Screening crystals that contain molybdenum by minimum direct gap

The aim is to find, among 10 crystals that contain molybdenum, one with a minimum direct gap of 1.55 eV to within 0.02 eV. Each candidate was calculated in turn with PBE in CP2K. The crystal structures had been relaxed beforehand with PBE+D3(BJ). Known values of the mean atomic mass for the candidates are as follows.

```json
[
  {"candidate": "W3MoSe8", "structure": "Pmm2", "mean atomic mass (u)": 107},
  {"candidate": "W2MoSe2S4", "structure": "Cm", "mean atomic mass (u)": 83},
  {"candidate": "W2MoS6", "structure": "Cm", "mean atomic mass (u)": 73},
  {"candidate": "WMo3Se4S4", "structure": "P3m1", "mean atomic mass (u)": 76},
  {"candidate": "MoSnTeO8", "structure": "P3m1", "mean atomic mass (u)": 43},
  {"candidate": "Mo2Se3S", "structure": "P-3m1", "mean atomic mass (u)": 77},
  {"candidate": "WMo3SeS7", "structure": "P3m1", "mean atomic mass (u)": 65},
  {"candidate": "ZrMoTeO8", "structure": "P3m1", "mean atomic mass (u)": 40},
  {"candidate": "W3MoSe2S6", "structure": "P3m1", "mean atomic mass (u)": 83},
  {"candidate": "Mo4SeS7", "structure": "Cm", "mean atomic mass (u)": 57}
]
```

For crystals that contain molybdenum, earlier results show that a higher mean atomic mass mostly goes with a smaller minimum direct gap. The choice of candidate follows this.

For W2MoS6, the first candidate, the minimum direct gap is 1.32 eV.

Below the target, hence a lower mean atomic mass: WMo3SeS7, with 65 u, gives 1.22 eV.

The rule of thumb fails for WMo3SeS7, whose result moved away from the target. Clearly the mean atomic mass is not the whole story, and the search continues. Since the value falls short, we chose Mo4SeS7, with a lower mean atomic mass of 57 u, and obtained 1.38 eV.

A linear estimate from the last two points suggests a mean atomic mass near 48 u. The closest remaining candidate is MoSnTeO8, at 43 u, giving 1.57 eV.

So this is the one, and the search is complete after four runs.